Search among crystals that contain bismuth for a target effective hole mass

Among 10 crystals that contain bismuth, one with an effective hole mass of 0.315 mₑ within 0.050 mₑ is searched for. Each candidate is calculated in turn with LDA using CP2K 2026.2. Prior to these calculations, the structures had been relaxed with PBE.

The table below lists the minimum direct gap of every candidate, as obtained in earlier calculations.

\begin{tabular}{lrr}
\hline
candidate & structure & minimum direct gap (eV) \\
\hline
Na2AgBi3S6 & C2/m & 1.20 \\
KTi2BiO6 & Amm2 & 2.88 \\
Na2Bi2TeS3 & Cm & 1.10 \\
Ti3Bi4O12 & C2/m & 2.19 \\
BiSbTe2S & C2/m & 0.34 \\
AlFe2BiO6 & R3 & 0.74 \\
Ca2VBiO6 & I4/m & 0.70 \\
ScAlBi2O6 & R3 & 3.23 \\
MgSnBi2O6 & Cm & 2.84 \\
InBiTeS2 & Imm2 & 1.26 \\
\hline
\end{tabular}

Among crystals that contain bismuth, a larger minimum direct gap has mostly been found together with a larger effective hole mass in earlier calculations, and the search is guided accordingly.

First, Ti3Bi4O12 is calculated. Its effective hole mass is 1.651 mₑ.

The result is too high. Ca2VBiO6, whose minimum direct gap is smaller at 0.70 eV, follows and gives 0.303 mₑ.

The search among the crystals ends here, since this one fulfils the condition.